Which of 15 films with (100) faces has an electron affinity of 3.981 eV, within 0.100 eV? We calculate the electron affinity one candidate at a time with r2SCAN+D4 in the unnamed code. Earlier calculations give the band gap of each candidate, listed below.

| candidate | crystal structure | film | band gap (eV) |
|---|---|---|---|
| Ga5AsP3N(100) | Imm2 | 7.5 Å | 0.79 |
| MgCdHg3S5(100) | Imm2 | 8.3 Å | 1.44 |
| In2CuAsSe2(100) | I-4m2 | 8.4 Å | 0.34 |
| LaBiTeO2(100) | I4mm | 6.1 Å | 0.38 |
| KAuS(100) | Cmcm | 9.4 Å | 2.42 |
| Zn2GaNO2(100) | Cmc2_1 | 14.4 Å | 1.78 |
| ZnHgSe2(100) | Pna2_1 | 14.3 Å | 1.06 |
| Ba2Cu2O3(100) | C2/m | 12.9 Å | 2.10 |
| Ga2AgAsSe2(100) | I-4m2 | 4.0 Å | 0.39 |
| Al2BN3(100) | Cmc2_1 | 13.4 Å | 3.34 |
| Ba2Sr2P2O(100) | I4/mmm | 9.6 Å | 0.92 |
| KAg2AsO4(100) | I-42m | 14.7 Å | 0.90 |
| ThSiO4(100) | I4_1/amd | 10.7 Å | 4.93 |
| Ag2S3(100) | Fdd2 | 12.0 Å | 1.18 |
| InAg2BS4(100) | I-4 | 13.9 Å | 1.57 |

Among films with (100) faces, a larger band gap has mostly gone with a smaller electron affinity in earlier results. We use that to guide the choice. Our first calculation is for MgCdHg3S5(100) and gives 4.556 eV. Being too high, this points towards a larger band gap. The candidate Zn2GaNO2(100), with a band gap of 1.78 eV, gives 3.963 eV. This crystal meets the requirement, which finishes the search after two runs.